The task is to determine the biaxial strain in the (10-10) plane that brings the density of ZnTe (wurtzite) to 5.665 g/cm³ ± 0.020 g/cm³, by calculations with PET-MAD-S 1.6 in UPET 0.3.1. Results can be obtained at -2.4, -1.2, 0, +1.2 and +2.4 %, but not at intermediate settings.

The first run, at +2.4 %, gives 5.441 g/cm³. So far the result is too low. It is known that stretching a crystal usually lowers its density. The search therefore moves to 0 %, which gives 5.618 g/cm³.

A linear estimate from the last two results puts the target near -0.6 %. The closest setting available, -1.2 %, gives 5.702 g/cm³. No setting meets the tolerance. The target of 5.665 g/cm³ lies between the results for -1.2 % and 0 %, which are neighbouring settings, but neither result is close enough. The closer is -1.2 %, with 5.702 g/cm³. A straight line between the two results reaches the target at about -0.7 %.